## Finding the strain along [1-100] under uniaxial stress that gives Na6BiSb (P-6m2) the wanted volume per atom

Question: which strain along [1-100] under uniaxial stress brings the volume per atom of Na6BiSb (P-6m2) to 30.639 Å³, within 0.010 Å³? We use PBE calculations in VASP to find out. Only the settings -0.5, 0, +0.5 and +1 % can be used for the runs.

Run 1 is at +0.5 %. We get 30.728 Å³. The value so far is too high. Since stretching a crystal usually gives it more volume, we move to 0 %. It gives 30.642 Å³. This lies within the tolerance. The search took two runs.